Target: a transverse strain of −0.3 % for Sr2TiNbO6 (P4/mmm), give or take 0.1 %. The setting to find is the strain along [100] under uniaxial stress. Calculations are done with PBEsol in GPAW. The available settings are -3, -1.5, +1.5 and +3 %. There are no runs at any other setting.

The first calculation, at −3 %, yields 0.6 %.

The value so far is too high. Since a crystal that is stretched in one direction usually shrinks across it, the next setting to try is −1.5 %, on the side that this points to. It gives 0.3 %.

Draw a straight line through the last two points: it hits the target near +1.5 %. We take +1.5 %, the closest setting, and get −0.3 %.

Inside the tolerance. The search finishes after three runs.